The aim of this numerical experiment is to find the pressure at which the volume per atom of In2AsP (P-4m2) reaches 27.29 Å³, within 0.05 Å³, using PBE calculations in CP2K. Within the present set of calculations, the setting can take only the values 0, 0.5, 1 and 2 GPa, and values in between are not accessible.

The search opens with a run at 0.5 GPa, which gives 27.97 Å³. As the current result is too high and pressure lowers the volume per atom, the search continues on the side this indicates, with 1 GPa. That run gives 27.73 Å³. Fitting a straight line to the last two results suggests a setting of about 1.92 GPa. The run at 2 GPa, which is closest to this estimate, gives 27.26 Å³. That is close enough to the target, so the search stops at this point, having taken three runs.

For reference, all runs are summarized below in the order in which they were made.

```
pressure (GPa)	volume per atom (Å³)
0.5	27.97
1	27.73
2	27.26
```